## Tuning the maximum atomic spin moment of KNaCo4Se4 (C2/m) through the biaxial strain in the (001) plane

At which biaxial strain in the (001) plane does the maximum atomic spin moment of KNaCo4Se4 (C2/m) reach 0.99 μB, within 0.01 μB? We answer this with a series of PBE calculations in SIESTA. Runs were possible at -1.5, -0.75, 0, +0.75 and +1.5 % and at no other settings, which limits the question to these points.

Starting at +0.75 %, the calculation returns 1.06 μB. Since the value is too high and one point gives no direction, we try 0 % next, which yields 1.03 μB.

Following a linear estimate of about −1.00 % from the last two runs, we take the closest available setting, −0.75 %, which gives 1.01 μB. Drawing a straight line through the last two results places the target near −1.50 %. The run at −1.5 %, the nearest possible setting, gives 0.98 μB. The value is therefore acceptable, and the search concludes after four runs in total.

The table below lists every run described above, in the order in which it was made.

```
strain (%)  max. spin moment of an atom (μB)
0.75                                    1.06
0                                       1.03
−0.75                                   1.01
−1.5                                    0.98
```